At which biaxial strain in the (001) plane does the lattice thermal conductivity at 300 K of BaS (rock salt) reach 4.42 W/(m K), within 0.10 W/(m K)? To answer this I ran calculations with PBEsol in GPAW 26.7.0. As it stands, we can compute results at 0, +0.8, +1.6 and +2.4 % and at no other settings.

The starting point was 0 %, where the result was 7.40 W/(m K). With the extreme setting of the first run giving too high a result, every remaining candidate lay on a single side of it. Of these, +0.8 % was tried next, and the calculation returned 6.29 W/(m K).

On a straight line through the two latest runs, the target falls at about +2.15 %. The run at +2.4 %, the closest available, gave 4.43 W/(m K). With this result the target is met within the tolerance, after three runs.